## Which of the crystals of space group C2/c meets a target longitudinal speed of sound?

Among 10 crystals of space group C2/c, we seek one with a longitudinal speed of sound of 5.3 km/s to within 0.1 km/s, calculating the longitudinal speed of sound with PBEsol in the unnamed code for one candidate at a time.

The candidates are listed below together with their mean nearest-neighbour distance, as obtained in earlier calculations.

| candidate | mean nearest-neighbour distance (Å) |
|---|---|
| Ge3TeSe2 | 2.79 |
| LaNbS4 | 2.46 |
| YBiO4 | 2.10 |
| LaBiO4 | 2.13 |
| CaCdSi2O6 | 1.75 |
| Ga2GeO5 | 1.83 |
| AlInSe2 | 2.59 |
| LaNbO4 | 1.97 |
| LaNbSe4 | 2.59 |
| Co5B2 | 2.00 |

Earlier results for crystals of space group C2/c indicate that those with a larger mean nearest-neighbour distance mostly have a lower longitudinal speed of sound, and this trend guides the choice of candidates.

The initial calculation, for LaNbO4, returns a longitudinal speed of sound of 5.7 km/s.

With the value too high, a larger mean nearest-neighbour distance is sought, and YBiO4 (2.10 Å) is selected. It returns 5.3 km/s.

The result agrees with 5.3 km/s within the tolerance, so this crystal is the one sought.